## Selecting from sheets that contain sulfur by interlayer binding energy

We search among 11 sheets that contain sulfur for one with an interlayer binding energy of 0.17 J/m² within 0.01 J/m², computing one candidate at a time with LDA in GPAW.

The following table gives the layer spacing of the candidates, as obtained in earlier calculations.

| candidate | form | layer spacing (Å) |
|---|---|---|
| WSeS | parallel, S over a hollow | 6.2674 |
| HfTeS | turned 180°, Te over Hf | 6.3229 |
| HfSeS | parallel, Se over Hf | 6.0341 |
| WS2 | parallel, S over S | 6.7929 |
| NbS2 | turned 180°, S over S | 6.3427 |
| ZrS2 | turned 180°, S over S | 6.1857 |
| Ga2SeS | parallel, S over Se | 8.4612 |
| TaS2 | turned 180°, S over a hollow | 5.7851 |
| GeSeS | turned 180°, S over Ge | 5.6890 |
| WTeS | turned 180°, S over Te | 7.1608 |
| SnS2 | turned 180°, S over Sn | 5.7122 |

Among sheets that contain sulfur, a larger layer spacing has mostly gone together with a lower interlayer binding energy in earlier results, and the search makes use of this. The first candidate is WTeS, and its interlayer binding energy comes out as 0.10 J/m². Too low. Next comes WSeS, with a smaller layer spacing of 6.2674 Å. We obtain 0.19 J/m². Drawing a straight line through the last two results, we expect the target at a layer spacing of about 6.4659 Å. The nearest candidate left is NbS2 (6.3427 Å), which yields 0.15 J/m². The result lies below the target. We move to a smaller layer spacing and choose HfTeS (6.3229 Å), which yields 0.17 J/m². The result lies within the tolerance. We take this crystal as the answer and end the search.